**A worked example: the in-plane stress of KIn9Ni2 (P6/mmm) as a function of the biaxial strain in the (11-20) plane**

Using PBEsol in VASP 6.6.1, we will search for the biaxial strain in the (11-20) plane at which the in-plane stress of KIn9Ni2 (P6/mmm) comes to 1.4 GPa, allowing a deviation of 0.2 GPa. In this tutorial, the only settings we can run are -2, -1, +1 and +2 %.

Starting at -1 %, the result is -0.9 GPa. So far the value is too low. Since more stretching needs more tensile stress, the next setting should lie on the side this points to, so we try +2 %. It gives 1.7 GPa. The target lies between the results at -1 % and +2 %, so the next run is at +1 %, between the two. It gives 0.9 GPa. Since +1 % and +2 % are neighbouring settings and their results lie on opposite sides of 1.4 GPa, there is nothing in between to try, and neither result is within the tolerance. The best we can report is +2 %, with 1.7 GPa. Linear interpolation between the two gives about +1.6 % as the point where the target would be reached.